# Work function among films that contain silicon

The candidates are 13 films that contain silicon. The goal is a work function of 3.916 eV, within 0.040 eV. We calculate the work function of one candidate after another, with LDA in CP2K 2026.2.

Earlier calculations give the mean nearest-neighbour distance of each candidate. The table lists them.

| candidate | crystal structure | film | mean nearest-neighbour distance (Å) |
|---|---|---|---|
| TiSi(010) | Cmmm | 4.1 Å | 2.5897 |
| ZrTiSi2Ge2(110) | F222 | 4.3 Å | 2.5235 |
| MoSi2(110) | I4/mmm | 11.4 Å | 2.5260 |
| Ti2SiGe3(100) | C2 | 4.3 Å | 2.5217 |
| ZrSiGe(110) | F222 | 6.6 Å | 2.5622 |
| TiNiSi4(11-20) | R-3m | 7.3 Å | 2.2991 |
| NiSi2(111) | fluorite | 9.4 Å | 2.2829 |
| CoNi3Si2(010) | P2_1/m | 7.3 Å | 2.2560 |
| Ni3CuSiSn(001) | – | 13 Å, Si at the surface | 2.3670 |
| SiC(10-10) | NiAs type | 4.9 Å | 1.9434 |
| ZrTiSi2(100) | Pmn2_1 | 3.7 Å | 2.4857 |
| CoNiSi4(101) | P4/mmm | 12.3 Å | 2.2689 |
| Ni2SiGe(010) | P2_1/m | 5.0 Å | 2.2364 |

We choose by mean nearest-neighbour distance. For films that contain silicon, a larger mean nearest-neighbour distance has mostly gone with a smaller work function.

1. The first candidate is ZrTiSi2Ge2(110). Its work function comes out as 4.474 eV.
2. Above the target. The next candidate, TiSi(010), has a larger mean nearest-neighbour distance of 2.5897 Å. It gives 3.931 eV.

So this is the crystal we wanted. It meets 3.916 eV.